The aim of this search is to find the biaxial strain in the (0001) plane at which the mean nearest-neighbour distance of GaInP2 (R3m) reaches 2.4261 Å, within 0.0020 Å. The question is answered with PBE+D3(BJ) calculations in CP2K. For this question, the available settings are -1.5, 0, +1.5 and +3 %. Runs at any setting in between cannot be made.

As a starting point, a run at 0 % yields 2.4127 Å. Stretching a crystal usually moves its atoms apart, as is known from physics. With the current value too low, this fixes the side on which the next setting lies, and +3 % was therefore run. Its result was 2.4398 Å. Drawing a straight line through the last two runs places the target near +1.5 %. The closest setting that can be used is +1.5 %, and there the result is 2.4265 Å. This is close enough to the target to end the search, which took three runs in total.